## A search through crystals with the Heusler structure for a wanted elastic constant C12

To find the crystal among 13 crystals with the Heusler structure whose elastic constant C12 is 85.1 GPa, within 8.0 GPa, the candidates were calculated one by one with MACE at the MACE-MPA-0 level. The table below gives the mean nearest-neighbour distance for each candidate, taken from earlier calculations.

| candidate | mean nearest-neighbour distance (Å) |
|---|---|
| MnMo2Si | 2.59 |
| Al2CoRu | 2.54 |
| ZrCu2Au | 2.74 |
| RbLi2Sb | 3.19 |
| Lu2MgIn | 3.20 |
| Ca2LiGa | 3.24 |
| GaCo2Re | 2.53 |
| FeNi2Ru | 2.52 |
| Ba2NdIn | 3.73 |
| Lu2MgGa | 3.11 |
| Lu2MgAl | 3.13 |
| Ag2AuSn | 2.94 |
| Al2FeCo | 2.47 |

Among crystals with the Heusler structure, previous results suggest that when the mean nearest-neighbour distance is larger, the elastic constant C12 is mostly lower, so this relation was used to select candidates. The first calculation was done for Al2FeCo, and the result is 119.9 GPa. As this is too high, a crystal with a larger mean nearest-neighbour distance was needed, so MnMo2Si (mean nearest-neighbour distance of 2.59 Å) came next and gave 201.4 GPa. This does not fit the rule of thumb, since the result for MnMo2Si is further from the target, which means that more than the mean nearest-neighbour distance is involved, and the search continues. Because the last result is too high, Lu2MgAl was taken next, as its mean nearest-neighbour distance of 3.13 Å is larger, and the calculation gives 45.9 GPa. From a linear estimate based on the last two results, the target lies at a mean nearest-neighbour distance of about 2.99 Å. I therefore chose Ag2AuSn, the nearest remaining candidate with 2.94 Å, which gives 79.7 GPa. This is close enough to the target of 85.1 GPa, so this crystal is the one that was sought, found after four runs.